### Finding a crystal with a chosen minimum optical phonon frequency among crystals that contain nickel

Here we search among 9 crystals that contain nickel for a minimum optical phonon frequency of 124.2 cm⁻¹. A result within 2.0 cm⁻¹ counts as a match. We calculate the candidates one after another with MACE-MPA-0 in MACE.

Earlier calculations give us the bulk modulus of every candidate. These values are collected in the following table.

```
candidate    structure  bulk modulus (GPa)
AlNi2As         Pmn2_1               131.6
Fe5CoNi2B8          Pm               247.7
Mn3FeNi12        Im-3m               196.8
Fe2NiPt           P2/m               200.5
MnFeNi3Pd3        Amm2               166.3
Co4NiSi10         C2/m               191.3
Fe4NiPd2Pt        C2/m               174.8
NiIrSn4         P4/mmm                88.7
Ti4Ni3IrSi4         Pm               167.2
```

Earlier results for crystals that contain nickel show that those with a higher bulk modulus mostly have a higher minimum optical phonon frequency as well. We can use this to guide our choice among the candidates.

The first candidate is Fe2NiPt. Its minimum optical phonon frequency comes out as 77.3 cm⁻¹.

Too low. So the next pick has a higher bulk modulus. Fe5CoNi2B8, with 247.7 GPa, gives 123.6 cm⁻¹.

This falls within the tolerance, so the search is complete after two runs, and this crystal is our answer.